Films that contain nitrogen: selection by ionisation energy

Sought: a crystal, out of 9 films that contain nitrogen, whose ionisation energy is within 0.080 eV of 6.263 eV. Method: r2SCAN. Program: the unnamed code. One candidate per run.

The mean nearest-neighbour distance of each candidate, known from earlier calculations, is listed below.

| candidate | crystal structure | film | mean nearest-neighbour distance (Å) |
|---|---|---|---|
| Al2PN(11-20) | P3m1 | 8.7 Å | 1.9727 |
| YSc2In2N5(010) | Imm2 | 4.6 Å | 2.2428 |
| MgGeN2(11-20) | P3m1 | 12.8 Å | 1.8547 |
| ScAlN2(110) | P4/mmm | 10.7 Å | 2.0793 |
| In2AsN(11-20) | P3m1 | 7.7 Å | 2.2357 |
| Ge3N4(0001) | P6_3/m | 4.7 Å | 1.7800 |
| GaN(110) | zinc blende | 14.6 Å | 1.9176 |
| YGaIn2N4(010) | Cm | 7.1 Å | 2.0122 |
| Al3InN4(11-20) | P3m1 | 8.0 Å | 1.8739 |

For films that contain nitrogen, earlier results indicate that the ionisation energy is mostly lower when the mean nearest-neighbour distance is larger. This is used to select candidates.

Starting with ScAlN2(110) gives 3.749 eV. Too low. Moving to a smaller mean nearest-neighbour distance, Ge3N4(0001) (1.7800 Å) is calculated next and gives 6.311 eV. This is within the tolerance of the target, so this crystal is the one sought.